## Films that contain silicon: selection by ionisation energy

Sought: a crystal, out of 10 films that contain silicon, whose ionisation energy is within 0.2 eV of 3.4 eV. Method: PBE. Program: the unnamed code. One candidate per run. Earlier calculations give the following values of the band gap for the candidates.

| candidate | crystal structure | film | band gap (eV) |
|---|---|---|---|
| Si3GeSn2C4(11-20) | P3m1 | 3.4 Å | 0.9 |
| Si3Ge(11-20) | P3m1 | 11.7 Å, H-capped | 1.2 |
| Mg4SiGe(101) | P4/mmm | 7.2 Å | 0.6 |
| K2SiPbTe4(010) | C2/m | 6.3 Å | 0.2 |
| Si5Ge(11-20) | P3m1 | 3.9 Å, H-capped | 2.1 |
| ZnSiSb2(11-20) | R3m | 4.3 Å | 0.7 |
| Al8SiGeC4(11-20) | – | 7 Å, Ge at the surface | 0.3 |
| HfSiO4(110) | I4_1/amd | 9.4 Å | 4.4 |
| SiGeO4(110) | C222_1 | 5.1 Å | 4.2 |
| SiO2(10-10) | P3_121 | 11.6 Å | 2.4 |

In earlier results for films that contain silicon, band gap and ionisation energy mostly rise together, with a larger band gap corresponding to a higher ionisation energy. Candidates are chosen accordingly.

ZnSiSb2(11-20) is taken first. Result: 5.0 eV.

Too high. Moving to a smaller band gap, K2SiPbTe4(010) (0.2 eV) is calculated next and gives 3.5 eV.

This meets the target within the tolerance, and the search among the crystals ends here.